The biaxial strain in the (100) plane at which the minimum direct gap of MgWO4 (P2/c) reaches 5.920 eV, within 0.007 eV, was sought by calculations at the PBE0@PBE level with GPAW. The crystal structures had been relaxed beforehand with PBEsol. The accessible settings are restricted to -0.8, 0, +0.8 and +1.6 %, and no runs are possible at any other value.

Initially, +0.8 % was used, and 5.876 eV was obtained. With the value below the target and only one run available, a second point was required. At 0 %, 5.921 eV was obtained. This lies within the tolerance, and the search is ended. Interpolation between the runs places the exact target of 5.920 eV at about +0.018 %.